The question is at which biaxial strain in the (0001) plane the mean nearest-neighbour distance of Ag (P6_3/mmc) reaches 2.766 Å, within 0.008 Å. Calculations with LDA in CP2K provide the answer. Only the settings -4.5, -3, -1.5 and 0 % can be examined, as the runs are restricted to these values.

The value obtained at -1.5 %, the starting point, is 2.791 Å. It is known that stretching a crystal usually moves its atoms apart. As the result so far was too high, the search continued with -4.5 %, yielding 2.706 Å. The straight line connecting the two latest results crosses the target at about -2.4 %, and the nearest available choice, -3 %, gives 2.749 Å. The neighbouring settings -3 % and -1.5 % enclose the target of 2.766 Å, yet both results miss it by more than the tolerance. The best available choice is therefore -3 %, which gives 2.749 Å. A straight line between the two results meets the target near -2.4 %.